Which of the crystals with the rock-salt structure has the minimum direct gap I want?

The task: find among 8 crystals with the rock-salt structure one whose minimum direct gap is 5.281 eV, within 0.100 eV. I worked through the candidates one at a time with PBE+D3(BJ) in PySCF. Before these calculations, I had relaxed the crystal structures with PBEsol. Here is the mean atomic mass of each candidate, known in advance:

| candidate | mean atomic mass (u) |
|---|---|
| KF | 29 |
| CsCl | 84 |
| KCl | 37 |
| CaTe | 84 |
| NaCl | 29 |
| AgCl | 72 |
| LiF | 13 |
| BaS | 85 |

In earlier results for crystals with the rock-salt structure, a higher mean atomic mass is mostly paired with a smaller minimum direct gap. I used that pattern to decide which candidate to try. I began with KF and got 6.267 eV. Since the value is too high, I chose KCl, with a mean atomic mass of 37 u, which is higher. The result is 5.234 eV. That value is what I was looking for, so the search ends with this crystal.